**Crystals that contain silicon: matching a target Fermi velocity**

Target: a Fermi velocity of 6.210 ×10⁵ m/s, within 0.400 ×10⁵ m/s. The candidates are 15 crystals that contain silicon. Their Fermi velocity is calculated one by one with r2SCAN in GPAW. Earlier calculations give the mean nearest-neighbour distance of each candidate. The table lists them.

| candidate | structure | mean nearest-neighbour distance (Å) |
|---|---|---|
| SiSn | I-4m2 | 2.765 |
| TaNbSi2 | P4/mmm | 2.568 |
| MnCo2Si | Heusler | 2.425 |
| NiSi | Pmmn | 2.337 |
| ZrMoSiGe | Pmmm | 2.668 |
| TiVSi2 | Pmmm | 2.552 |
| WSi | CsCl type | 2.635 |
| RuSi | NiAs type | 2.426 |
| GaSi2 | CdI2 type | 2.717 |
| LiSi | Fd-3m | 2.699 |
| WSi2 | P6/mmm | 2.516 |
| Si3Ge | R-3m | 2.480 |
| TaSiSnC | Pmm2 | 2.136 |
| HfTaSi2 | P4/mmm | 2.614 |
| MnSi | CsCl type | 2.402 |

Among crystals that contain silicon, a larger mean nearest-neighbour distance mostly goes with a higher Fermi velocity. Earlier results show this. The choice of candidate follows from it. The first candidate is Si3Ge. Its Fermi velocity comes out at 8.771 ×10⁵ m/s. Too high. The next pick is NiSi, whose mean nearest-neighbour distance is smaller, at 2.337 Å. The result is 6.035 ×10⁵ m/s. This is the crystal sought. The search is complete.